The aim was to find the biaxial strain in its plane at which the mean nearest-neighbour distance of GeBi2Te4 (single layer) reached 2.9965 Å, within 0.0009 Å. Calculations with PET-OMAD-S in UPET were used to answer this. Runs were possible only at the following settings: -0.5, 0, +0.5 and +1 %.

The search began at +1 %, which gave 3.0059 Å. The run left the value too high. As stretching a crystal usually moves its atoms apart, the setting was moved to +0.5 %, and the result was 3.0018 Å. A linear estimate from the last two runs put the target at about -0.15 %, so the next run was made at the nearest available setting, 0 %. It gave 2.9982 Å. Continuing in the same direction, the next run was made at -0.5 %. The result was 2.9939 Å. Between the neighbouring settings -0.5 % and 0 % the result crossed the target of 2.9965 Å, but neither setting gave a value within the tolerance, so no setting was found. The closest was 0 % at 2.9982 Å. On a straight line between the two results, the target was reached at about -0.20 %.